At which biaxial strain in the (0001) plane does the mean nearest-neighbour distance of Cd7HgTe2S6 (P3m1) reach 2.5564 Å, within 0.0007 Å? We answered this with calculations using Stillinger-Weber in LAMMPS. Calculations are available only at -1, 0, +1 and +2 %, so the answer is limited to these settings.

Starting at 0 %, we obtain 2.5551 Å. The value so far is too low, and since stretching a crystal usually moves its atoms apart, the next run moved to +2 %, which gave 2.5629 Å.

Between 0 % and +2 % the value passes the target, so +1 % is chosen next. The result is 2.5588 Å. The search ends without a match. The settings 0 % and +1 % are neighbours, and the target of 2.5564 Å falls between their results, yet both miss the tolerance. The closest result, 2.5551 Å, comes from 0 %. Interpolating linearly between the two suggests about +0.4 %.

Taken together, the runs described above are shown in the table below in the sequence in which they were done.

| strain (%) | mean nearest-neighbour distance (Å) |
|---|---|
| 0 | 2.5551 |
| 2 | 2.5629 |
| 1 | 2.5588 |